The question here is which of 13 crystals of two elements has a longitudinal speed of sound of 7.4 km/s to within 0.2 km/s. We calculate the longitudinal speed of sound candidate by candidate with PBEsol, using VASP.

We start from the mean nearest-neighbour distance values of the candidates, which earlier calculations have already provided.

| candidate | structure | mean nearest-neighbour distance (Å) |
|---|---|---|
| Sc2O3 | C2/m | 2.03 |
| NbPt3 | P6_3/mmc | 2.75 |
| GaP | zinc blende | 2.35 |
| AlN | NiAs type | 2.04 |
| Si3P4 | P-43m | 2.28 |
| NbB | Cmcm | 2.14 |
| PtMo3 | Cu3Au type | 2.78 |
| PtSi | Pnma | 2.42 |
| GaF3 | R-3c | 1.90 |
| NiPd | P-3m1 | 2.50 |
| Hg2Pd | P4/mmm | 2.78 |
| TiP | rock salt | 2.47 |
| LaSn3 | Cu3Au type | 3.35 |

Earlier results for crystals of two elements show that those with a larger mean nearest-neighbour distance mostly have a lower longitudinal speed of sound, and we use this to guide the choice among them.

For Sc2O3, the first candidate, we obtain 7.8 km/s.

To bring the result down, we pick a crystal with a larger mean nearest-neighbour distance, namely NbB (2.14 Å), and obtain 8.6 km/s.

The rule of thumb fails for NbB, whose result moved away from the target. The mean nearest-neighbour distance is clearly not all that counts, but we keep going. To bring the result down, we pick a crystal with a larger mean nearest-neighbour distance, namely GaP (2.35 Å), and obtain 6.1 km/s.

Following a straight line through the previous two results, the target lies at a mean nearest-neighbour distance of about 2.24 Å. We therefore take Si3P4, whose mean nearest-neighbour distance of 2.28 Å is closest among the rest, and obtain 7.4 km/s.

This is close enough to 7.4 km/s to satisfy the tolerance, and we take this crystal as the result.